## Search for the biaxial strain in the (001) plane that sets the in-plane stress of TiHClO (Pmm2)

For TiHClO (Pmm2), the biaxial strain in the (001) plane is sought at which the in-plane stress equals -1.4 GPa to within 0.3 GPa. Each run uses PBEsol in VASP. The available settings are limited to -1.6, -0.8, +0.8 and +1.6 %.

The first run, at +0.8 %, gives 1.2 GPa. Given that more stretching needs more tensile stress and that the present value is too high, the next run uses -1.6 %. Its result is -3.2 GPa. The last two runs, joined by a straight line, point to about -0.62 %. At -0.8 %, the nearest available setting, the result is -1.5 GPa. The target value -1.4 GPa is reached within the tolerance, which ends the search.

The table below lists all runs described above, in the order in which they were performed.

| strain (%) | in-plane stress (GPa) |
|---|---|
| 0.8 | 1.2 |
| -1.6 | -3.2 |
| -0.8 | -1.5 |